Of 10 crystals that contain nitrogen, one is sought whose estimated Vickers hardness comes to 22.4 GPa, within 0.8 GPa. Each candidate is calculated in turn with PBEsol in VASP 6.6.1.

The table gives the volume per atom of the candidates, known from earlier calculations.

| candidate | structure | volume per atom (Å³) |
|---|---|---|
| AlGa2As2N | P3m1 | 18.339 |
| AlBN2 | P-4m2 | 8.062 |
| AlGa2AsN2 | Imm2 | 14.215 |
| AlIn2N3 | P3m1 | 13.768 |
| B4As3N | P-43m | 11.418 |
| AlB3N4 | P-43m | 6.962 |
| Al2GaInN4 | P-42m | 11.825 |
| InB3N4 | P-43m | 7.986 |
| Ga3As2N | I-4m2 | 18.333 |
| Al2InP2N | Imm2 | 18.181 |

Among crystals that contain nitrogen, a larger volume per atom has mostly gone with a lower estimated Vickers hardness in earlier results, and the search uses this as a guide.

For the first candidate, Ga3As2N, the estimated Vickers hardness comes out as 7.3 GPa. The value is too low. With a smaller volume per atom of 11.825 Å³, Al2GaInN4 is next and gives 14.0 GPa. To raise the result, a crystal with a smaller volume per atom is taken: AlBN2 (8.062 Å³). Its result is 26.9 GPa. Too high, so the search moves to a larger volume per atom. The choice is B4As3N, with 11.418 Å³, which gives 22.4 GPa. This is the crystal that was looked for, and the search stops here.